At which pressure does the mean nearest-neighbour distance of Si5Ge (P2/m) equal 2.3427 Å, within 0.0010 Å? The question is answered by Tersoff calculations in LAMMPS. No settings other than 0, 1, 2 and 3 GPa are accessible to calculation.

At 0 GPa, the first run yields 2.3581 Å. At this stage the result was too high. It is known that pressure usually brings the atoms closer together. Accordingly, the search moved to 1 GPa, where the calculated value was 2.3501 Å. A linear estimate from the last two runs places the target near 1.9 GPa. The closest available setting is 2 GPa, which gives 2.3425 Å. This result lies within the tolerance, and the search ended.